My aim was to find the biaxial strain in the (001) plane for which the in-plane stress of RuO2 (rutile) comes to -10.53 GPa with an accuracy of 0.90 GPa. I did this with GFN1-xTB in tblite. Runs were possible only at -3, -1.5, +1.5 and +3 %, so I had to choose from these values.

I started at +3 % and got 7.32 GPa. Because more stretching needs more tensile stress, and my value was too high, I tried -1.5 % next and obtained -4.77 GPa.

Using the last two runs for a linear estimate, I expected the target at roughly -3.6 %. At -3 %, the closest setting I had, the result was -10.30 GPa. The result is within the tolerance, which ended the search after three runs.